The question for Al2GaInO6 (R3) is at which pressure its volume per atom reaches 9.84 Å³, within 0.02 Å³. We answer it with WC calculations in SIESTA 5.4.2. The choice is restricted to the settings we can actually run, which are 0, 2.5, 5 and 7.5 GPa.

First up is 0 GPa, giving 9.97 Å³. So far the result is too high. We know that pressure lowers the volume per atom, so that points to 5 GPa as the next setting. It gives 9.73 Å³. From the last two runs, a linear estimate lands at about 2.7 GPa. The closest setting we can use is 2.5 GPa. Result: 9.85 Å³. Good enough: it is inside the tolerance band around 9.84 Å³, so no further runs are needed.